From 12 crystals of three elements, a crystal is to be identified whose mean nearest-neighbour distance is 2.2103 Å, within 0.0400 Å. The mean nearest-neighbour distance is obtained one candidate at a time from SevenNet-l3i5 calculations in SevenNet 0.13.0.

The mean atomic mass is known for every candidate and is given in the following table.

| candidate | mean atomic mass (u) |
|---|---|
| B2SbAs (P3m1) | 54.58 |
| GdNbO4 (I4_1/a) | 52.36 |
| CoNiPt4 (P4/mmm) | 149.66 |
| Co3Ag3Sn2 (R3m) | 92.23 |
| HfGeTe (P4/nmm) | 126.24 |
| SrCaGe (Pnma) | 66.78 |
| GaIn3O6 (R-3) | 51.02 |
| BaMo2As2 (I4/mmm) | 95.81 |
| LaTiGe2 (Cmcm) | 83.01 |
| Mo3SiC2 (P6_3/mmc) | 56.66 |
| LaAsO4 (Cmc2_1) | 46.30 |
| Zn3CdO4 (Amm2) | 46.57 |

The choice is guided by earlier results for crystals of three elements: where the mean atomic mass is higher, the mean nearest-neighbour distance is mostly larger as well. The search begins with GdNbO4. Its mean nearest-neighbour distance is calculated to be 1.9830 Å. The value is too low. Taking LaTiGe2 next, whose mean atomic mass is 83.01 u and thus higher, gives 2.7599 Å. The last two results suggest, by a linear estimate, a mean atomic mass of about 61.33 u. Mo3SiC2 is closest among those left, at 56.66 u. It yields 2.2200 Å. This crystal therefore satisfies the condition, and the search ends after three runs.